### Locating a crystal with a set minimum optical phonon frequency among crystals of three elements

Which of 11 crystals of three elements has a minimum optical phonon frequency of 52.4 cm⁻¹, within 7.0 cm⁻¹? The minimum optical phonon frequency is calculated with HSE06 in the unnamed code, one candidate at a time.

Values of the volume per atom, taken from earlier calculations, are listed for all candidates.

| candidate | volume per atom (Å³) |
|---|---|
| TiAlPt2 (P4/mmm) | 14.64 |
| CaPbO3 (R-3) | 14.35 |
| LiCo2Ge (Heusler) | 10.48 |
| CdSnSe2 (P4/mmm) | 24.96 |
| Ta2Al3Ir (P6_3/mmc) | 15.20 |
| TaAl10W (P312) | 15.59 |
| Y3MgN (Pm-3m) | 23.25 |
| WMoS6 (P4/n) | 26.74 |
| HfTi2C3 (Immm) | 10.86 |
| Nb5WMo4 (P4/mmm) | 16.48 |
| Al2CuRh3 (P4/mmm) | 13.00 |

The choice is guided by earlier results for crystals of three elements: a larger volume per atom usually comes with a lower minimum optical phonon frequency.

The first candidate is HfTi2C3, with a minimum optical phonon frequency of 209.8 cm⁻¹.

This is too high, so the next candidate has a larger volume per atom: Y3MgN, with 23.25 Å³. It gives 115.0 cm⁻¹.

The value lies above the target, so WMoS6 is chosen for its larger volume per atom, 26.74 Å³. It yields 11.2 cm⁻¹.

Drawing a straight line through the two most recent results points to a volume per atom of roughly 25.35 Å³. Among the candidates left, CdSnSe2 lies closest, at 24.96 Å³, and its calculation returned 24.1 cm⁻¹.

After four runs, no crystal was found. The results so far and the guiding rule place the volume per atom of the wanted crystal between 23.25 Å³ and 24.96 Å³. None of the remaining candidates lies in this interval. The nearest value was that of CdSnSe2, 24.1 cm⁻¹.